The task is to find which of 9 crystals of space group I-4 reaches an elastic constant C13 of 44.63 GPa ±5.00 GPa. Candidates are run one by one with SevenNet-l3i5 in SevenNet. Here are the candidates with their mean nearest-neighbour distance, taken from earlier calculations:

```
candidate   mean nearest-neighbour distance (Å)
SrCaWMoO8                                 1.937
LiSiBS4                                   2.046
HfSi4C5                                   1.913
Si4GeC5                                   1.907
Mg4ScNbO8                                 1.921
Si4SnC5                                   1.926
Si4PbC5                                   1.930
MgHg4Te4Se                                2.784
ZnGaInTe4                                 2.707
```

Among crystals of space group I-4, those with a larger mean nearest-neighbour distance have mostly had a lower elastic constant C13 in earlier results. That guides which candidate to try.

First up: Si4SnC5, giving 142.99 GPa. Too high. A larger mean nearest-neighbour distance should help, so ZnGaInTe4 (2.707 Å) comes next and yields 20.34 GPa. Fell short. Next, LiSiBS4, whose mean nearest-neighbour distance is smaller at 2.046 Å, gives 36.17 GPa. As the value fell short of the target, SrCaWMoO8, whose mean nearest-neighbour distance is smaller at 1.937 Å, was calculated next and gave 42.52 GPa. This crystal fits, so the search stops.